## Finding the pressure at which CuAgCl2 (R3m) attains a chosen minimum direct gap

At what pressure does CuAgCl2 (R3m) reach a minimum direct gap of 0.432 eV, within 0.006 eV? I addressed this with a series of AM05 calculations in VASP. Calculations can be carried out only at the following settings: 0, 1.5, 3 and 6 GPa.

My first run used 0 GPa and gave a value of 0.413 eV. My first run, at an end of the range of settings, fell short of the target. With every remaining setting on one side of it, I continued with 1.5 GPa and obtained 0.445 eV. Neither 0 GPa nor 1.5 GPa brought the result within the tolerance, although these adjacent settings bracket the target of 0.432 eV. The best of the two is 1.5 GPa, at 0.445 eV. By linear interpolation, the target would be met at approximately 0.9 GPa.